**How the share of Ga replaced by Gd must be set to reach the wanted formation energy in Ga2O3 (R-3c)**

We seek the share of Ga replaced by Gd at which Ga2O3 (R-3c) has a formation energy of -3.378 eV/atom (tolerance 0.090 eV/atom). The formation energy is calculated with r2SCAN, using the unnamed code. We may carry out runs at 0, 25, 50, 75 and 100 % and at no intermediate or additional settings.

Starting at 100 %, the calculation gives -3.671 eV/atom. Since the first run was already at an end of the range and came out too low, all remaining settings lie on one side. 50 % is next and gives -2.900 eV/atom. Linearly, the target would lie at about 81 %. The closest setting available is 75 %. It gives -3.205 eV/atom. The search ends without a match. Settings 75 % and 100 % sit next to each other and bracket -3.378 eV/atom, but both miss the tolerance. Of the two, 75 % comes closest with -3.205 eV/atom. Interpolating linearly gives an estimate of about 84 % for the target.